Among films that contain tellurium, one crystal with the wanted electron affinity

This search covers 10 films that contain tellurium. The target is an electron affinity of 3.91 eV, within 0.05 eV, calculated with LAK in VASP 6.6.1 for one candidate at a time. Structural relaxation had been carried out earlier with PBEsol, not with the method of these calculations. The table below lists the band gap for each candidate, taken from earlier calculations.

| candidate | crystal structure | film | band gap (eV) |
|---|---|---|---|
| CaTe(110) | rock salt | 4.5 Å | 2.5 |
| Zn5TeSeS3(100) | Imm2 | 5.9 Å | 1.8 |
| RbHfAgTe3(010) | P2_1/m | 12.5 Å | 1.2 |
| CaMgTe2(11-20) | P3m1 | 4.7 Å | 2.9 |
| CdPbTeSe(11-20) | P3m1 | 4.6 Å | 2.2 |
| LiInTe2(11-20) | P3m1 | 9.0 Å | 1.7 |
| Pb3Te2Se(110) | I4/mmm | 12.7 Å | 1.4 |
| Pb5TeSe2S2(11-20) | R-3m | 8.6 Å | 1.5 |
| CdHgTeS(11-20) | – | 9 Å, S at the surface | 0.9 |
| Mg2TeS(11-20) | – | 9 Å, S at the surface | 3.5 |

For films that contain tellurium, previous results indicate that the electron affinity is mostly smaller where the band gap is larger. Candidates are chosen accordingly. The calculation for CaMgTe2(11-20), the first candidate, gives an electron affinity of 2.76 eV. The value lies below the target. The next candidate has a smaller band gap: Pb5TeSe2S2(11-20), at 1.5 eV, which gives 3.33 eV. Since the result is too low, RbHfAgTe3(010) is chosen next for its smaller band gap of 1.2 eV. The result is 3.55 eV. This is too low, so a crystal with a smaller band gap is taken next: CdHgTeS(11-20), whose band gap is 0.9 eV. It gives 4.72 eV. Status: no match. Wanted band gap: between 0.9 eV and 1.2 eV, as inferred from the results so far and the search rule. Untried candidates in that range: none. Closest result: RbHfAgTe3(010), 3.55 eV.